## Selection of a crystal by substitution energy from point defects in crystals that contain zirconium

The target was a substitution energy of 3.2 eV, within 0.4 eV, among 14 point defects in crystals that contain zirconium. Each candidate was calculated separately with PBE in Quantum ESPRESSO 7.5.

Before the search, the change in volume per atom of each candidate was known from earlier calculations. The values were these.

```
candidate  crystal structure                      defect  change in volume (%)
ZrGeTe                P4/nmm  Se-doped, cell of 24 atoms                 −0.95
Zr2Hf2CN3               R-3m   O-doped, cell of 32 atoms                  0.13
MgZrN2                  R-3m  In-doped, cell of 28 atoms                  1.07
ZrWN2                  P-6m2  Ta-doped, cell of 32 atoms                  0.39
ZrSnTe                P4/nmm  Hf-doped, cell of 24 atoms                 −0.16
ZrC                rock salt   O-doped, cell of 32 atoms                 −0.33
Mg2Zr3O8              P6_3mc  Bi-doped, cell of 26 atoms                  1.96
Zr3CN2                  C2/m   P-doped, cell of 24 atoms                  3.49
ZrMo2            cubic Laves  Ti-doped, cell of 24 atoms                 −0.93
ZrHfW4                 F-43m  Ti-doped, cell of 24 atoms                 −0.66
Zr2HfN3                 Pmmn  Ti-doped, cell of 24 atoms                 −1.23
Zr3HfO8                 Amm2   Y-doped, cell of 24 atoms                  2.00
ZrHfCN                P4/mmm  Pb-doped, cell of 32 atoms                  2.77
ZrTi3N4                 Cmmm   P-doped, cell of 32 atoms                  3.58
```

In earlier results for point defects in crystals that contain zirconium, those with a larger change in volume per atom had mostly shown a higher substitution energy. The candidates were selected on this basis.

The search started with P-doped Zr3CN2, for which the result was 1.2 eV.

This was too low, so a crystal with a larger change in volume per atom came next: P-doped ZrTi3N4, with 3.58 %. It gave 3.1 eV.

This crystal was the one sought, and no further candidates were examined.